Finding a target minimum direct gap for AlF3 (R-3c) by varying the pressure

Our question is simple to state: what pressure brings the minimum direct gap of AlF3 (R-3c) to 7.756 eV, to within 0.040 eV? Calculations with PBEsol in GPAW 26.7.0 will tell us. The structures used here were relaxed beforehand with PBE, another method. Runs are available at 0, 2, 4, 6 and 8 GPa and at no other settings.

To begin, we try 0 GPa. The result is 7.460 eV. The value from the first run, made at the end of the range, is too low. The remaining settings all lie on one side, so 4 GPa comes next. It yields 7.950 eV. A straight line through the last two runs reaches the target at about 2.4 GPa. The nearest available setting is 2 GPa, which gives 7.729 eV. This is within the tolerance of the target, so the search ends here after three runs.